### Finding the thickness of a film with (010) faces at which Ga3InP4 (Cm) reaches a set ionisation energy

Which thickness of a film with (010) faces brings the ionisation energy of Ga3InP4 (Cm) to 5.329 eV, within 0.004 eV? Calculations with PBEsol, done in ABINIT, settle this. The available settings are 3.9, 5.9, 7.8 and 9.8 Å. No other setting can be run.

At 5.9 Å, the first run gives 5.341 eV.

Too high. With one run, the way to go is unclear. The second run, at 9.8 Å, gives 5.275 eV.

The target falls between the runs at 5.9 Å and 9.8 Å. The run at 7.8 Å lies between them. It gives 5.331 eV.

The setting 7.8 Å gives 5.331 eV, which meets the target. The search used three runs.